Which of the crystals that contain selenium has the wanted minimum direct gap

Which of 14 crystals that contain selenium comes to a minimum direct gap of 0.82 eV, within 0.06 eV, is found by calculating the candidates one after another with revPBE in GPAW. The atomic positions and cell shapes come from an earlier relaxation with r2SCAN, a different method from the one used for the values themselves. The mean atomic mass needs no new calculation, since it is known for every candidate. Here it is.

| candidate | structure | mean atomic mass (u) |
|---|---|---|
| Cd3Se2S | I-4m2 | 87.9 |
| MgZn5Se3S3 | P3m1 | 57.0 |
| Tl3AsSe3 | R3m | 132.1 |
| Pb4Se3S | Pmmm | 137.2 |
| MgPbSeS | Pmm2 | 85.6 |
| ZnCdSe2 | P-4m2 | 83.9 |
| NbCu3Se2S2 | Cmm2 | 63.2 |
| GeSnTeSe | R3m | 99.5 |
| Y3BiSe2O4 | Amm2 | 69.8 |
| MgCdSeS | Pmm2 | 61.9 |
| CdPbSe2 | P-4m2 | 119.4 |
| Lu3AsSe3 | R3m | 119.5 |
| Ta3VSe10 | Amm2 | 98.8 |
| MgCdSeS | P3m1 | 61.9 |

Previous results for crystals that contain selenium point to a pattern. Those with a higher mean atomic mass tend to have a smaller minimum direct gap, and this pattern steers the search. For Y3BiSe2O4, tried first, the minimum direct gap is 2.16 eV. Too high, so we move to a higher mean atomic mass. The choice is Tl3AsSe3, whose mean atomic mass is 132.1 u, and its result is 0.80 eV. The target of 0.82 eV has now been reached closely enough, and this crystal ends the search after two runs.